# Finding the pressure that gives AlGaIn2N4 (P3m1) a target lattice parameter a

The task is to find the pressure at which AlGaIn2N4 (P3m1) has a lattice parameter a of 3.35 Å, to within 0.01 Å. The calculations use PBE in VASP 6.6.1. Only 0, 3, 6, 9 and 12 GPa can be chosen as settings for a run.

The starting run at 0 GPa comes out at 3.37 Å. At this point the value is too high. Recall that pressure usually shortens the lattice parameters. Following this, we move to 6 GPa, which gives 3.32 Å. A straight line through the last two runs reaches the target at about 2.4 GPa. The nearest setting available is 3 GPa, and it gives 3.34 Å. With this, we are within the tolerance of the target, and no further runs are needed.